For Sr2VO4 (I4/mmm), which biaxial strain in the (001) plane brings the Sommerfeld coefficient to 4.952 mJ/(K²·mol of atoms)? We accept a result within 0.060 mJ/(K²·mol of atoms). Calculations are done with PBEsol+DMFT, using w2dynamics. The crystal structures were relaxed beforehand with r2SCAN. DMFT describes the paramagnet at 600 K. Runs are possible only at -1.5, -0.75, 0, +0.75 and +1.5 %.

Starting at +1.5 % gives 5.313 mJ/(K²·mol of atoms). The first run used the setting at one end of the range, and its value came out too high. Only settings on one side remain, so 0 % is next. It gives 4.920 mJ/(K²·mol of atoms). This meets the target of 4.952 mJ/(K²·mol of atoms). The search took two runs. Interpolated between runs: 4.952 mJ/(K²·mol of atoms) at about +0.122 %.